## Search over share of Te replaced by Se for a target density of Bi2Te3 (R3m)

For Bi2Te3 (R3m), the share of Te replaced by Se is sought at which the density equals 7.690 g/cm³ to within 0.010 g/cm³. The runs were made in SevenNet 0.13.0 with SevenNet-0+D3(BJ). Runs are possible at 0, 33.3, 66.7, 83.3 and 100 % and at no other settings.

A first run was made at 66.7 %, giving 7.736 g/cm³. As the value is too high and the direction could not yet be judged, a second run was carried out at 83.3 %. A value of 7.686 g/cm³ was obtained. The value is accepted, since it falls within the tolerance of the target. The search ends after two runs. Interpolation between the runs places the exact value of 7.690 g/cm³ at about 82.0 %.